# Searching among crystals that contain silicon for a crystal with a set elastic constant C44

The task is to find, among 12 crystals that contain silicon, one with an elastic constant C44 of 58.3 GPa to within 5.0 GPa. I run PET-MAD-S 1.6 in UPET 0.3.1 for one candidate after another. From earlier calculations I already have the volume per atom for every candidate:

```
candidate   structure  volume per atom (Å³)
MoSi2          P6_222                 13.24
Ti2Pt2SiGe        R3m                 17.16
Si7Sn           P-43m                 21.80
Si3N4          P6_3/m                 10.39
Si2Ge3Sn2C        R3m                 21.61
Si3SnSe8          P-4                 27.57
SiSn7           P-43m                 33.33
TiTaSi2          R-3m                 16.47
NbSi4C5          P3m1                 11.09
Si4GePb          P3m1                 23.71
WMoSiC           P3m1                 12.49
SiSn2C5          P3m1                 12.25
```

For crystals that contain silicon, earlier results link a larger volume per atom to a lower value of elastic constant C44 in most cases. I pick candidates with this in mind. First I calculate Si2Ge3Sn2C and get 35.4 GPa. Too low, so I move to a smaller volume per atom and pick Ti2Pt2SiGe (17.16 Å³). The result is 61.7 GPa. This crystal meets the target, and I end the search.